## Adjustment of share of Ga replaced by Al to obtain a prescribed volume per atom for Ga2O3 (C2/m)

For Ga2O3 (C2/m), the share of Ga replaced by Al is varied until the volume per atom comes within 0.07 Å³ of 10.20 Å³, with each setting calculated in GPAW 26.7.0 at the LDA level. No setting other than 0, 25, 50, 75 and 100 % can be used in a run.

The first run is made at 75 % and gives 9.63 Å³.

With the value too low and the direction unknown, the next run is placed at 100 %, where 9.27 Å³ is found.

A linear estimate places the target at about 35 %. Since 25 % is the nearest setting available, the next run is made there, with a result of 10.24 Å³.

This is within the tolerance around the target of 10.20 Å³, and the search is ended after three runs.